How the strain along a shortest lattice vector under uniaxial stress sets the minimum direct gap of ZrHf2Se3S3 (single layer)

In this example, the question is at which strain along a shortest lattice vector under uniaxial stress the minimum direct gap of ZrHf2Se3S3 (single layer) reaches 0.70 eV, within 0.01 eV. To answer it, we run calculations with PBE in GPAW with local orbitals. For the geometry, the structures were taken as relaxed earlier with PBEsol. You cannot pick any value you like here. Runs are possible at 0, +0.5, +1 and +2 %, and at no other settings.

To begin, a run at 0 % yields 0.65 eV. The first run already used a setting at the end of the range, and its value came out too low. That leaves only the settings on one side of it, so the next run uses +1 %. It gives 0.76 eV. From the last two runs, a linear estimate puts the target at roughly +0.45 %. We take +0.5 %, the nearest available setting, and obtain 0.70 eV. This result is close enough to the target of 0.70 eV, and the search stops here after three runs.